The aim is to find, by calculation with r2SCAN in VASP 6.6.1, the pressure for which the change in volume per atom of Hf4CN3 (I4/mmm) equals -4.0 % within 0.2 %. Calculations are available at 4, 8, 12 and 16 GPa and at no other settings.

The first run, at 8 GPa, gives -2.7 %. Because one result cannot indicate the direction, and this one lies above the target, a second point at 12 GPa is calculated. It comes out at -3.9 %. Here the result agrees with the target of -4.0 % to within the tolerance, and the search closes after two runs.